**Finding a target formation energy among crystals that contain potassium**

This memo tracks a search through 8 crystals that contain potassium for a formation energy of -0.9954 eV/atom, within 0.0900 eV/atom. Each candidate is run separately with PBEsol in VASP. The volume per atom for each candidate is already known from earlier calculations:

| candidate | structure | volume per atom (Å³) |
|---|---|---|
| KYHf2O6 | Amm2 | 13.560 |
| RbKAlAgF6 | F-43m | 14.899 |
| Rb2KVF6 | Fm-3m | 17.297 |
| KGaTeO | Pmm2 | 25.286 |
| KLiTe | P6_3/mmc | 30.254 |
| KN3 | I4/mcm | 28.590 |
| KCuTe | P6_3/mmc | 27.971 |
| K2SnBr6 | Fm-3m | 32.401 |

For crystals that contain potassium, earlier results point to a trend: the volume per atom and the formation energy mostly rise together. So a larger volume per atom suggests a higher formation energy, and we pick accordingly. For the first candidate, KN3, the formation energy is 1.1651 eV/atom. Since the value is too high, we try Rb2KVF6, which has a smaller volume per atom of 17.297 Å³. Result: -2.8807 eV/atom. The result is below target, so a larger volume per atom is called for. KCuTe has 27.971 Å³ and comes out at -0.5560 eV/atom. From the last two runs, a linear estimate suggests a volume per atom near 25.953 Å³. KGaTeO is closest among the rest at 25.286 Å³, and it comes out at -1.0466 eV/atom. The search is done, since this crystal is the match. Total: four runs.